### How share of Hf replaced by Zr controls the density of HfS2 (CdI2 type)

Goal of this search: a density of 4.42 g/cm³ for HfS2 (CdI2 type), with a tolerance of 0.10 g/cm³. The setting varied is share of Hf replaced by Zr. Calculations use r2SCAN+D3(BJ) in GPAW 26.7.0. The choice of settings is fixed. Calculations can be done at 0, 25, 50, 75 and 100 %, and at no other values.

The search begins at 50 %, with a result of 4.90 g/cm³. Too high, then. With one run, the direction is not yet clear. We try 100 % next and get 3.81 g/cm³. Next comes a linear estimate. The last two runs point to about 72 %. At 75 %, the closest setting, the result is 4.35 g/cm³. It meets the tolerance. In total the search took three runs.